A search among crystals of space group Pmc2_1 that contain oxygen for a given formation energy

Target: a formation energy of -1.357 eV/atom, within 0.040 eV/atom. Candidates: 9 crystals of space group Pmc2_1 that contain oxygen. Method: rev-vdW-DF2 in VASP, one candidate per run.

The table lists the mean nearest-neighbour distance of each candidate, taken from earlier calculations.

| candidate | mean nearest-neighbour distance (Å) |
|---|---|
| WSnO5 | 1.868 |
| ZrWO5 | 1.867 |
| WCl2O2 | 1.997 |
| TiWO5 | 1.804 |
| HfWO5 | 1.859 |
| WMoO6 | 1.788 |
| MoCl2O2 | 1.964 |
| BaPbO2 | 2.438 |
| GeSnO2 | 1.988 |

This trend holds for crystals of space group Pmc2_1 that contain oxygen in earlier results: a larger mean nearest-neighbour distance mostly means a higher formation energy. It guides the next choice.

For MoCl2O2, the first candidate, the formation energy is -1.618 eV/atom.

Below the target, the search moves to a larger mean nearest-neighbour distance and takes GeSnO2 (1.988 Å). This gives -1.330 eV/atom.

This crystal is the one sought, and the search stops.